I need the biaxial strain in the (001) plane at which Ge2SiN4 (Pm) has a minimum direct gap of 2.77 eV, with a tolerance of 0.02 eV. To find it I ran PBEsol calculations in VASP 6.6.1 at several settings. Runs are available only at 0, +1, +2 and +3 %.

Starting point: 0 %, with a result of 2.86 eV. The first run was at the end of the setting range, and its value was too high. With only one direction left, I moved to +1 %, which gave 2.76 eV. That is within tolerance, so I stopped there. If I interpolate between the runs, 2.77 eV itself would fall at about +0.90 %.